Calculations with PBE, performed in VASP 6.6.1, are used to locate the strain along [010] under uniaxial stress at which Si2PbC3 (Imm2) has a mean nearest-neighbour distance of 1.953 Å, within 0.001 Å. Within this study, a crystal can be computed at 0, +0.8, +1.6 and +2.4 % only.

Starting at 0 % gives a value of 1.948 Å. It is well established that stretching a crystal usually moves its atoms apart. As the current result was too low, the setting +1.6 % was the sensible next choice, and it returned 1.959 Å.

The two latest results, joined by a straight line, suggest about +0.73 %. At +0.8 %, the closest available value, the calculation gives 1.953 Å. That is close enough to the target of 1.953 Å, so the search stops after three runs.